# Target mean nearest-neighbour distance for BaTiO3 (R3m): search over the pressure

We search for the pressure that brings the mean nearest-neighbour distance of BaTiO3 (R3m) to 2.0848 Å ± 0.0010 Å. All runs use PBEsol in VASP. The available settings are 0, 2.5, 5 and 7.5 GPa. No other settings can be run.

The first run, at 0 GPa, gives 2.0635 Å. The search started at an end of the range. That result is too low. The remaining settings all lie on one side. We run 2.5 GPa next and obtain 2.0691 Å. Drawing a straight line through the last two results gives about 9.5 GPa. At 7.5 GPa, the nearest setting, the result is 2.0843 Å. That is close enough to 2.0848 Å. No further runs are needed.

The following table gives every run in sequence.

| pressure (GPa) | mean nearest-neighbour distance (Å) |
|---|---|
| 0 | 2.0635 |
| 2.5 | 2.0691 |
| 7.5 | 2.0843 |